# Candidates from crystals with the rock-salt structure for a given maximum zone-centre phonon frequency without LO shift

Goal: among 10 crystals with the rock-salt structure, find one with a maximum zone-centre phonon frequency without LO shift of 94.89 cm⁻¹ (tolerance 20.00 cm⁻¹). Each candidate is calculated separately in UPET at the PET-OMAD-S level. The table below gives the bulk modulus of the candidates as found in earlier calculations.

| candidate | bulk modulus (GPa) |
|---|---|
| SnSb | 55 |
| AgI | 43 |
| VC | 284 |
| TiC | 277 |
| ZrP | 139 |
| CsI | 9 |
| SrSe | 40 |
| HgTe | 48 |
| SrTe | 32 |
| NaBr | 21 |

Among crystals with the rock-salt structure, a higher bulk modulus mostly goes with a higher maximum zone-centre phonon frequency without LO shift, according to earlier results. The choice follows this.

1. Run 1 is TiC. Result: 519.12 cm⁻¹.
2. The result is above target. Next comes HgTe, whose bulk modulus is lower at 48 GPa, and it gives 88.96 cm⁻¹.

The value for HgTe, 88.96 cm⁻¹, meets the target.